# Tuning the uniaxial stress of ScRu (CsCl type) through the strain along [110] under uniaxial stress

We ask at which strain along [110] under uniaxial stress the uniaxial stress of ScRu (CsCl type) reaches -2.0 GPa within 0.4 GPa, and answer this with PBEsol calculations in VASP 6.6.1. We compute this quantity only at -3, -1.5, +1.5 and +3 %.

Starting at +3 %, we obtain a value of 4.3 GPa. So far the value is too high. The known trend that more stretching needs more tensile stress points toward +1.5 %, and the run there produces 2.2 GPa. The straight line through the two most recent points crosses the target at roughly -1.5 %. Running at -1.5 %, as close as the settings allow, gives -2.3 GPa. With this value inside the tolerance around the target of -2.0 GPa, the search concludes.